Setting the electron mean free path at 300 K of Au (fcc) by varying the biaxial strain in the (110) plane

At which biaxial strain in the (110) plane does the electron mean free path at 300 K of Au (fcc) reach 29.7 nm, within 0.4 nm? Calculations with r2SCAN in the unnamed plane-wave code answer this. Runs can only be done at -1.5, 0, +1.5 and +3 %. Nothing in between is available.

The first run, at +3 %, gives 25.1 nm. Run 1 was at an end of the available range. The value was too low. The search continues on the one remaining side. Setting 0 % gives 30.7 nm. With the target bracketed by 0 % and +3 %, the next setting is +1.5 %. The result is 28.5 nm. Settings 0 % and +1.5 % are neighbours, and their results enclose 29.7 nm. Both miss the tolerance. The best available choice is 0 %, giving 30.7 nm, while a straight line between the two results crosses the target at about +0.7 %.